Which pressure gives Cs2SnCl6 (Fm-3m) an effective electron mass of 0.552 mₑ, to within 0.010 mₑ? Calculations with GLLB-SC in GPAW are used to find out. The geometries used here come from an earlier relaxation with PBEsol. Consider only 0, 1.5, 3, 4.5 and 6 GPa, since runs at any other setting are not possible here.

The run at 0 GPa returns 0.671 mₑ. At the outermost setting the value is too high. The remaining candidates all lie on one side, and the next is 1.5 GPa. This run gives 0.548 mₑ. The result is within the tolerance of the target value, so no further run is needed. The search took two runs. The exact value 0.552 mₑ corresponds, by interpolation between runs, to about 1.45 GPa.